The task is to find the biaxial strain in the (001) plane at which the strain normal to the plane of W2Mo2TeSe7 (Pm) reaches −0.372 %, within 0.080 %. We answer this with PBE+D3(BJ) calculations in VASP 6.6.1. The settings we are able to run are -2, -1, +1 and +2 %, and no others.

The first run, at −2 %, gives 0.856 %. It helps to remember that a crystal that is stretched in a plane usually gets thinner across it. Our value is too high, so −1 % is the next setting on the right side, and it gives 0.424 %.

Drawing a straight line through the last two results, the target lies near +0.8 %. The nearest available setting, +1 %, gives −0.409 %. This is within the tolerance of the target, so the search stops here.